At which pressure does Mg2TeS (P4/mmm) attain a mean nearest-neighbour distance of 2.770 Å within 0.005 Å? I address this question with MACE-MPA-0 in MACE 0.3.16. For this question I was limited to 0, 2, 4 and 8 GPa.

I start at 0 GPa and obtain 2.811 Å. At this point my result was too high. It is known that pressure usually brings the atoms closer together, so the next setting I chose was 4 GPa, and it yielded 2.753 Å.

Drawing a straight line through the two most recent results, I place the target at about 2.8 GPa. The calculation at 2 GPa, the closest setting available, yields 2.780 Å. No setting met the target. The target of 2.770 Å lies between the results for 2 GPa and 4 GPa, which are neighbouring settings, but neither result is within the tolerance. The closest is 2 GPa, with 2.780 Å. A linear interpolation between the two suggests the target would be reached at about 2.7 GPa.